**Screening films that contain arsenic for a given work function**

The goal is a crystal with a work function of 4.448 eV. A deviation of up to 0.040 eV is accepted. There are 13 films that contain arsenic to choose from. We calculate them one by one with PBEsol in VASP 6.6.1. The mean nearest-neighbour distance of each candidate is known from earlier calculations. The values are listed below.

| candidate | crystal structure | film | mean nearest-neighbour distance (Å) |
|---|---|---|---|
| NiRhAs(100) | P4/nmm | 8.9 Å | 2.3511 |
| Ni2AsP(11-20) | P-6m2 | 7.0 Å | 2.2308 |
| CuAsS(001) | Pnma | 10.7 Å | 2.2171 |
| In2AgAsSe2(100) | I-4m2 | 8.5 Å | 2.5793 |
| CaPd2SiAs(100) | – | 9 Å, Si at the surface | 2.5457 |
| NbSiAs(100) | P4/nmm | 6.9 Å | 2.5576 |
| Y2Al3AsP(001) | – | 14 Å, P at the surface | 2.6595 |
| ZnPtAs2(11-20) | R3m | 8.0 Å | 2.4908 |
| Ta3Mo3As2N4(10-10) | – | 8 Å, As at the surface | 2.2113 |
| NiAs2(001) | Pnnm | 5.4 Å | 2.2633 |
| SrPdPtAs2(110) | P4/nmm | 8.9 Å | 2.6101 |
| LuNi4As2(001) | P4_2/mnm | 9.3 Å | 2.3882 |
| TaSiAs(100) | P4/nmm | 10.4 Å | 2.5670 |

For films that contain arsenic, a larger mean nearest-neighbour distance mostly goes with a smaller work function. The search uses this trend to pick candidates. The search begins with CaPd2SiAs(100), which gives a work function of 4.130 eV. Too low. The next candidate should have a smaller mean nearest-neighbour distance. LuNi4As2(001), at 2.3882 Å, gives 4.446 eV. The crystal matches the target within the tolerance. The search ends.